This entry seeks, among 11 crystals of four elements, one with a formation energy of −0.621 eV/atom, within 0.100 eV/atom. The formation energy is calculated for one candidate at a time with r2SCAN in GPAW.

The mean atomic mass of each candidate is already known:

```
candidate,structure,mean atomic mass (u)
HfNbSiGe,P2_1/m,93.03
Hf2Sn2SeS7,Cm,74.82
ScZr5GaTe2,Amm2,91.78
ScNb2AlO8,C222,32.15
Hf2SiSnO8,Pmmm,52.65
YSc2Al3N6,P2/m,28.65
TiPtRu2Si4,Pm,69.68
NaLiAu2Ge2,Imm2,94.86
Rb2Sr8Si3S5,Fmm2,62.03
CdCu2GeTe4,I-42m,102.82
GeBi2Te2Se2,I-4m2,129.10
```

In earlier results for crystals of four elements, crystals whose mean atomic mass is higher mostly had a higher formation energy. The search follows this rule within the family.

Starting with NaLiAu2Ge2 gives −0.352 eV/atom.

Since the result exceeds the target, HfNbSiGe follows, its mean atomic mass being lower at 93.03 u. The result is −0.617 eV/atom.

With this result, the crystal sought has been found, and the search stops after two runs.